## Target uniaxial stress for Cd3HgTe4 (Pm): search over strain along [010] under uniaxial stress

The strain along [010] under uniaxial stress is sought at which Cd3HgTe4 (Pm) has a uniaxial stress of 0.535 GPa, to within 0.100 GPa. The uniaxial stress is calculated with PBE using GPAW. Runs can be performed at -3, -1.5, +1.5 and +3 %, and at no other setting.

A first calculation at +3 % gives 1.036 GPa.

It is known that more stretching needs more tensile stress. As the value was too high, the search moved to +1.5 %, and the result was 0.541 GPa.

The deviation from the target is within the tolerance. The search therefore ends.